### Which strain along [111] under uniaxial stress gives the minimum direct gap we want for Be2C (antifluorite)

This search looks for the strain along [111] under uniaxial stress at which the minimum direct gap of Be2C (antifluorite) hits 5.11 eV to within 0.01 eV, using G0W0@PBEsol as implemented in VASP. The atomic positions and cell shapes used here were obtained earlier with r2SCAN. The setup allows runs at -2.25, -1.5, -0.75 and 0 % and at nothing in between.

At -1.5 % the result is 5.17 eV.
That is too high, and a single run does not tell us which way to go, so we make a second run at -2.25 %. It gives 5.11 eV.
This is within the tolerance, and the search is complete after two runs.